For BC2N (P222_1), the pressure is varied until the lattice parameter b comes within 0.001 Å of 3.613 Å, with each setting calculated in UPET 0.3.1 at the PET-MAD-S 1.6+D3(BJ) level. Runs are possible at the following settings only: 0, 2, 4 and 6 GPa.

The initial setting is 0 GPa, for which the calculation gives 3.626 Å. The value obtained so far is too high. Since pressure usually shortens the lattice parameters, the next run is made with 2 GPa, which gives 3.620 Å.

From a linear estimate based on the last two results, the target is expected near 4.3 GPa. The closest setting that can be used is 4 GPa, where 3.613 Å is obtained. The target is thereby met within the tolerance, so no further runs are made.